### Tuning the maximum atomic spin moment of Co5Ni3SiGe3 (P3m1) by pressure

This search concerns Co5Ni3SiGe3 (P3m1): which pressure gives a maximum atomic spin moment of 0.33 μB, within 0.01 μB? Each run is a PBEsol calculation in VASP. We can only run the calculations at 0, 4, 8 and 12 GPa.

Run one is at 0 GPa. It gives 0.42 μB. The value from the first run, made at the extreme setting, is too high. With only one direction left, we take 4 GPa next. The result is 0.37 μB.

From the last two runs, a linear estimate points to 7.2 GPa. Rounding to the nearest available setting, we run at 8 GPa and obtain 0.33 μB. The result matches the target within the tolerance, so we stop here.